# Searching crystals that contain molybdenum for a target formation energy

We calculate the formation energy of 11 crystals that contain molybdenum one after another, with MACE-MPA-0 in MACE, until one lands within 0.0200 eV/atom of −0.3982 eV/atom.

Earlier calculations give the volume per atom of each candidate:

```
candidate         volume per atom (Å³)
Nb3Mo (Fm-3m)                    17.53
FeMoP2 (P-3m1)                   12.83
HfMoC2 (P4/mmm)                  11.40
Ru6WMo (P-6m2)                   14.48
WMoN2 (P-3m1)                     9.96
HfMoB4 (Pmmm)                     9.37
CrMoN2 (R-3m)                     9.63
CrMo3N4 (P-6m2)                   9.62
ZrTi2MoC4 (C2/m)                 10.96
Ni4Mo (I4/m)                     11.77
RuMoN (I-4m2)                    11.70
```

Earlier results on crystals that contain molybdenum guide the selection. Where the volume per atom is larger, the formation energy is mostly higher as well. The first calculation treats RuMoN and yields 0.0072 eV/atom. Since the value is too high, we choose CrMo3N4, whose volume per atom is smaller at 9.62 Å³. Its result is −0.4091 eV/atom. The value falls within the tolerance, which makes this the crystal the search looks for.